Target: a formation energy of -3.0583 eV/atom, within 0.1000 eV/atom, among 8 crystals that contain aluminium. Each candidate is calculated with MACE-MPA-0 in MACE 0.3.16, one after the other.

The table below collects the volume per atom of all candidates, as obtained in earlier calculations.

| candidate | structure | volume per atom (Å³) |
|---|---|---|
| Al2CuPtRu2 | P-4m2 | 16.81 |
| AlCd2Ni | Pm | 18.13 |
| SrTiAl2O6 | P-3m1 | 11.54 |
| Al3SbAs2 | I-4m2 | 25.26 |
| HfTa8AlC6 | P-6m2 | 13.08 |
| Sc3AlO6 | R3 | 11.06 |
| MgAlAu2 | P6_3/mmc | 18.24 |
| AlInAg2Se4 | Ama2 | 27.21 |

Among crystals that contain aluminium, a larger volume per atom mostly goes with a higher formation energy, according to earlier results. This guides the choice of candidates. The search starts with AlCd2Ni, which gives -0.0591 eV/atom. The result is too high, so the next candidate has a smaller volume per atom: Sc3AlO6, with 11.06 Å³. It gives -3.5079 eV/atom. From the last two results, a linear estimate puts the target at about 11.98 Å³ in volume per atom. Among those left, SrTiAl2O6 is nearest at 11.54 Å³, and its result is -2.9173 eV/atom. Result of the search: no match. Over three runs, the computed values together with the search rule have placed the expected volume per atom between 11.06 Å³ and 11.54 Å³, and no untried candidate is in that range. The closest value obtained is -2.9173 eV/atom for SrTiAl2O6.